Selecting from crystals that contain cobalt by formation energy

The task is to find, among 16 crystals that contain cobalt, a crystal whose formation energy is -1.714 eV/atom, to within 0.080 eV/atom. Each candidate is calculated in turn with PBEsol in Quantum ESPRESSO.

We begin with what is already known. Earlier calculations provide the mean nearest-neighbour distance for every candidate, and these values are collected here.

| candidate | structure | mean nearest-neighbour distance (Å) |
|---|---|---|
| GaFe2Co | Heusler | 2.45 |
| ScHfCo4Si4 | Cmmm | 2.34 |
| CoNiPd2 | Pmmm | 2.60 |
| InCoF4 | P-43m | 1.93 |
| Fe3Co3Pb2C2 | P-4m2 | 2.08 |
| Co2AgIr | Pmmm | 2.50 |
| CoCu3 | Pmm2 | 2.45 |
| Li7Mn4CoO12 | C2 | 1.94 |
| FeCoNi2 | Pmm2 | 2.45 |
| Co4Pt5 | I4/mmm | 2.58 |
| MnCoGe | P6_3/mmc | 2.39 |
| MnCoSb | I-4m2 | 2.49 |
| FeCoPt2 | Heusler | 2.59 |
| TaNbCo4 | F-43m | 2.48 |
| YCo2Ge2 | I4/mmm | 2.45 |
| Ti4AlCoN2 | P-6m2 | 2.21 |

Since earlier results for crystals that contain cobalt show that a larger mean nearest-neighbour distance mostly goes with a higher formation energy, we can use the mean nearest-neighbour distance to guide the choice.

1. The first candidate is MnCoGe, with a formation energy of -0.213 eV/atom.
2. This is too high, so a crystal with a smaller mean nearest-neighbour distance comes next: InCoF4, with 1.93 Å. It gives -1.671 eV/atom.

That is close enough to -1.714 eV/atom, and the search ends with this crystal.